Which of 10 crystals that contain oxygen has a minimum direct gap of 9.08 eV, within 0.30 eV? To find out, we calculate the minimum direct gap with GLLB-SC in GPAW, one candidate at a time. The structures themselves were not relaxed in these calculations. That step had been done earlier with PBEsol.

What we already know is the mean atomic mass of each crystal:

```
candidate	structure	mean atomic mass (u)
Ti4SN4O	Cm	29.6
Li2NbBiO6	R-3	41.2
Li2O	antifluorite	10.0
AlBO3	R-3c	17.2
Sr2ZrTiO6	P4/mcc	41.0
Bi2SO2	I4/mmm	96.4
ZrO2	P4_2/mnm	41.1
LiScAs2O7	C2	28.5
CsAlO2	Fd-3m	48.0
WBi2O6	Cmce	77.5
```

For crystals that contain oxygen, earlier results show that mean atomic mass and minimum direct gap tend to move in opposite directions: a higher mean atomic mass mostly means a smaller minimum direct gap. We use this to pick the next candidate.

First up is WBi2O6, and its minimum direct gap is 1.59 eV.

That is too low, so the next pick has a lower mean atomic mass: Li2O, at 10.0 u. It gives 9.19 eV.

With this result, the search is over: this is the crystal we wanted, found after two runs.